At what strain along [0001] under uniaxial stress does Bi2TeSe2 (R-3m) reach a density of 7.54 g/cm³, to within 0.01 g/cm³? To find out, we run r2SCAN+D3(BJ) calculations in VASP at several settings. Calculations are possible at 0, +1.2, +2.4 and +3.6 %, and at no other settings.

To begin, we calculate at 0 %. The result is 7.58 g/cm³.

So far the value is too high, and stretching a crystal usually lowers its density. That points to +1.2 % as the next setting, and it gives 7.52 g/cm³.

This search finishes without a setting inside the tolerance. The target of 7.54 g/cm³ sits between the results of the neighbouring settings 0 % and +1.2 %. The better of the two is +1.2 %, giving 7.52 g/cm³, and a straight line between them meets the target at roughly +0.8 %.